Targeting a given band gap within crystals that contain hydrogen

The search covers 11 crystals that contain hydrogen, with the aim of finding a band gap of 3.739 eV (tolerance 0.100 eV). Candidates were calculated one after another with PBEsol+D3 in SIESTA. The candidates and their known values of mean atomic mass are given in the table below.

```
candidate            mean atomic mass (u)
SnH5CI2BrN2 (Pm)                     41.5
KH (rock salt)                       20.1
NaH (rock salt)                      12.0
KHS (P2_1/m)                         24.1
K6ZnCdH10 (I-42m)                    23.5
SrGaSiH (P3m1)                       46.6
KNa3H4 (Pm-3m)                       14.0
Ca4H7F (P-43m)                       15.5
SnH5CI3N2 (Amm2)                     45.4
CaHF (half-Heusler)                  20.0
SnH5CBr3N2 (Amm2)                    33.6
```

For crystals that contain hydrogen, earlier results indicate that the band gap tends to be smaller when the mean atomic mass is higher. This was used to select the next candidate.

The search starts with SnH5CI2BrN2, which gives 0.733 eV.

The value lies below the target. KH, whose mean atomic mass is lower at 20.1 u, was calculated next and gives 3.239 eV.

Linear estimate: a mean atomic mass of about 15.8 u. Nearest remaining candidate: Ca4H7F, with 15.5 u. Result: 0.793 eV.

Against the rule of thumb, Ca4H7F lies further from the target. Other factors than the mean atomic mass evidently matter. The search continues. To raise the result, a candidate with a lower mean atomic mass was selected: NaH, with 12.0 u. It gives 3.696 eV.

This crystal is the one sought, and the search ends after four runs.